This section determines the biaxial strain in its plane that brings the film height of MoSe2 (single layer) to 3.293 Å within 0.007 Å. The calculations use PBE in CP2K. The calculations cover only the settings -3, -1.5, 0, +1.5 and +3 %.

At 0 %, the starting point, the calculation yields 3.357 Å.

The result lies above the target. Since a single run does not show the direction, we try +3 % next and obtain 3.291 Å.

The result is close enough to the target of 3.293 Å, so no further run is needed.